At which pressure does the lattice parameter c of Li16Sb2N8O (R-3) reach 25.304 Å, within 0.040 Å? I answer this question with PET-OMat-S calculations in UPET 0.3.1. For this question, I am limited to 0, 3, 6 and 9 GPa.

I start with a run at 0 GPa and obtain 25.636 Å.

My result is too high at this point. Since pressure usually shortens the lattice parameters, the next setting should be 3 GPa. It gives 25.291 Å.

This result lies within the tolerance of the target value, so no further run is needed.